The volume per atom of Nb5Si3 (P6_3/mcm) should come to 16.131 Å³, give or take 0.030 Å³. We vary the pressure and compute the volume per atom with PBE in GPAW. Calculations exist for 0, 2, 4, 6 and 8 GPa and for no other settings.

The first run, at 0 GPa, gives 16.320 Å³. The current value is too high, and pressure lowers the volume per atom. We therefore try 4 GPa and get 15.988 Å³. A linear estimate from the last two runs points to about 2.3 GPa. We run the nearest setting, 2 GPa, and get 16.150 Å³. The result meets the tolerance. We stop here.

Below is the full list of runs, in the order they were made.

```
pressure (GPa)  volume per atom (Å³)
0                             16.320
4                             15.988
2                             16.150
```